The pressure at which the lattice parameter c of Os (hcp) attains 4.338 Å, to within 0.001 Å, is to be determined. For this purpose, calculations are carried out with PBE using VASP 6.6.1. The settings open to calculation are restricted to 0, 1.5, 3, 4.5 and 6 GPa.

The first run, at 6 GPa, gives 4.328 Å.

The value obtained so far is too low. Since pressure usually shortens the lattice parameters, the next run is made at 4.5 GPa, which gives 4.333 Å.

From a straight line through the two most recent results, the target is expected at about 3.0 GPa. At 3 GPa, the closest setting available, 4.338 Å is obtained.

This is within the tolerance, and the search ends.